We want to know at which biaxial strain in the (001) plane the in-plane stress of HfSiSnO6 (P2) comes to -1.6 GPa, allowing 0.2 GPa either way. PBEsol calculations in SIESTA will tell us. Keep in mind that runs exist for -2, -1, +1 and +2 % only.

Our first run is at +2 %. The result is 1.6 GPa. So far the value is too high. Since more stretching needs more tensile stress, the next run uses +1 %, which gives 0.8 GPa.

Fitting a straight line through the last two runs gives about -2.0 % for the target. The next run is therefore at -2 %, the nearest available setting, and gives -1.5 GPa. This lies within the tolerance of the target, so no further runs are needed.